At what biaxial strain in the (11-20) plane does the density of GaN (wurtzite) come to 6.03 g/cm³, within 0.01 g/cm³? To answer this, we carried out PET-MAD-S 1.6+D3(BJ) calculations with UPET. The setting can take only the values 0, +0.8, +1.6 and +2.4 %, and no other values were available for the calculations.

Starting at 0 %, we obtain 6.17 g/cm³. At this point the value is too high. It is known that stretching a crystal usually lowers its density. Following this, we chose +0.8 %, which gives 6.10 g/cm³. A straight line through the last two runs reaches the target at about +1.60 %. The nearest available setting is +1.6 %, which gives 6.03 g/cm³. The result falls within the tolerance, which completes the search after three runs.